Exercise: which of 12 films that contain sulfur has an ionisation energy of 5.86 eV, within 0.05 eV? The ionisation energy is calculated with LDA in SIESTA, one candidate at a time. The structures used here come from an earlier relaxation with PBE.

The table lists the band gap for each candidate. These values come from earlier calculations.

```
candidate         crystal structure                    film  band gap (eV)
SnS2(001)                     Fd-3m                   5.3 Å          0.963
NaS(11-20)                 P6_3/mmc                   6.8 Å          1.134
Mg3Se2S(11-20)                 P3m1                   6.2 Å          2.588
CuBS2(110)                    I-42d                   3.6 Å          2.136
Cd2SeS(11-20)                  P3m1                   4.3 Å          2.383
Zn3Se2S(11-20)                 P3m1                   8.0 Å          2.130
Ge4Se5S3(100)                    C2                  15.3 Å          1.297
OsS2(001)                      Pa-3                   5.7 Å          0.476
ZnHg2SeS2(11-20)               P3m1                   8.3 Å          1.179
Zn4SeS3(010)                     Cm                   3.9 Å          3.050
Zn2SeS(11-20)                     –   8 Å, S at the surface          2.278
Y2Al2SO5(11-20)                   –  11 Å, S at the surface          3.019
```

To choose, we look at earlier results for films that contain sulfur. There, a higher ionisation energy mostly goes with a larger band gap.

The first candidate is Cd2SeS(11-20). Its ionisation energy comes out as 6.30 eV. Too high. We move to a smaller band gap and choose CuBS2(110) (2.136 eV). This gives 6.00 eV. A linear estimate from the last two results gives a band gap of about 2.021 eV. Among the crystals left, Zn3Se2S(11-20) is nearest, at 2.130 eV. There we get 6.15 eV. The value for Zn3Se2S(11-20) went away from the target. The band gap is clearly not the only factor. The search continues. We are too high. A crystal with a smaller band gap should help. Ge4Se5S3(100) has 1.297 eV and gives 5.83 eV. This crystal meets the target of 5.86 eV. We stop after four runs.